For MnCoNi6 (R-3m), we search for the pressure that gives a mean nearest-neighbour distance of 2.34 Å, with a tolerance of 0.01 Å. The calculations use PBEsol in VASP. The available settings are 0, 4, 8 and 16 GPa. Nothing in between can be computed.

At 4 GPa, our first calculation gives 2.38 Å.

It helps to remember that pressure usually brings the atoms closer together. Our value is too high, so 8 GPa is the next setting on the right side, and it gives 2.36 Å.

We moved in the right direction but are not there yet. The next run, further on at 16 GPa, gives 2.34 Å.

That falls within the tolerance, so the search is finished.